This search goes through 11 crystals that contain iodine, one at a time, until one shows an effective electron mass of 0.22 mₑ within 0.01 mₑ. Method: PBEsol in Quantum ESPRESSO. The crystal structures had been relaxed with PBE before these calculations. Each candidate and its band gap, computed earlier:

| candidate | band gap (eV) |
|---|---|
| CaMgAsI (Pmm2) | 0.978 |
| CaZnAsI (Pmm2) | 1.061 |
| CaCdAsI (Pmm2) | 1.009 |
| Na6IBrO2 (P4/mmm) | 1.854 |
| Cs6IBrO2 (P4/mmm) | 0.332 |
| CsRbICl (P4mm) | 3.975 |
| LiIO4 (I4_1/a) | 2.040 |
| K6IBrO2 (P4/mmm) | 0.904 |
| CsRbLi4I6 (C2/m) | 3.469 |
| KIO3 (R3m) | 2.511 |
| Hg2As3I (C2/c) | 0.580 |

Among crystals that contain iodine, a larger band gap has mostly gone with a larger effective electron mass in earlier results, so that guides which candidate to try.

Starting with CsRbLi4I6: 0.31 mₑ. That is too high, so the next candidate should have a smaller band gap: KIO3, with 2.511 eV, which gives 0.46 mₑ. Against the rule of thumb, KIO3 moved the result away from the target. So the band gap is not the only factor. Searching on. Since the value is too high, Hg2As3I is tried next for its smaller band gap of 0.580 eV. It gives 0.13 mₑ. Linear estimate from the last two results: a band gap of about 1.107 eV. Next is CaZnAsI (1.061 eV), the closest left, with 0.22 mₑ. This is the crystal sought, and the search ends.